# Screening crystals that contain indium for a set elastic constant C44

We search 12 crystals that contain indium for an elastic constant C44 of 65.3 GPa, allowing 2.0 GPa either way. One candidate at a time, the elastic constant C44 is calculated with SevenNet-0 in SevenNet. The table below gives the formation energy for each candidate, taken from earlier calculations.

| candidate | structure | formation energy (eV/atom) |
|---|---|---|
| YScAl2In2N6 | P3m1 | -0.80 |
| AlGa3In2Sb6 | P3m1 | -0.13 |
| Sr3InO | Pm-3m | -1.40 |
| InB3Sb2P2 | R3m | 0.20 |
| AlInCo2Cu2 | P3m1 | 0.15 |
| In5As4P | I-4 | -0.22 |
| AlGaIn3P5 | R3m | -0.32 |
| La6ZnInC2 | P4/mmm | -0.28 |
| NaInO | P4/mmm | -0.97 |
| Zn2AlIn3O8 | R-3m | -1.77 |
| YAlIn2O6 | R3 | -2.38 |
| Zr4AlInC2 | P-6m2 | -0.71 |

When choosing among crystals that contain indium, it helps that a higher formation energy has mostly gone with a lower elastic constant C44 in earlier results for such crystals. We let this guide the search.

1. Our first calculation is for Zn2AlIn3O8, with a result of 51.9 GPa.
2. We are too low, which points to a crystal with a lower formation energy. With -2.38 eV/atom, YAlIn2O6 fits, and it gives 64.3 GPa.

That makes this crystal the one we wanted, and the search is done.